**Biaxial strain in the (100) plane as a control on the volume per atom of BaSrZrNbO6 (P4mm)**

We sought the biaxial strain in the (100) plane at which the volume per atom of BaSrZrNbO6 (P4mm) reached 14.1 Å³ to within 0.1 Å³, using PET-OMAD-S calculations in UPET 0.3.1. Runs were possible only at -2.4, -1.2, 0, +1.2 and +2.4 %.

The first run, at 0 %, gave 13.8 Å³. The result so far was too low. It is known that stretching a crystal usually gives it more volume, so +2.4 % was chosen next and gave 14.3 Å³.

From a straight line through the last two points, the target lay at about +1.4 %. The run at +1.2 %, the nearest setting, gave 14.1 Å³. It was within the tolerance, so the search stopped there.

The following table records each run in the sequence in which it was performed.

```
strain (%),volume per atom (Å³)
0,13.8
2.4,14.3
1.2,14.1
```